Density of MgCo6Ge6 (P6/mmm) as a function of share of Ge replaced by Si

The aim was to find the share of Ge replaced by Si that brings the density of MgCo6Ge6 (P6/mmm) to 6.062 g/cm³, within 0.100 g/cm³. I calculated it with r2SCAN in the unnamed plane-wave code. Only the settings 0, 33.3, 66.7, 83.3 and 100 % are open to calculation here.

At 0 %, the first run gives 8.135 g/cm³.

My first run used a setting at one end of the range, and its value came out too high. That leaves only the settings on one side, so I ran 66.7 % next. It gives 6.774 g/cm³.

The change went the right way but fell short. Going further, to 83.3 %, gives 6.391 g/cm³.

A straight line through the two latest runs points to about 98 %. The nearest available setting is 100 %, where I obtained 6.010 g/cm³.

I accepted this value, since it lies within the tolerance, and made no further runs.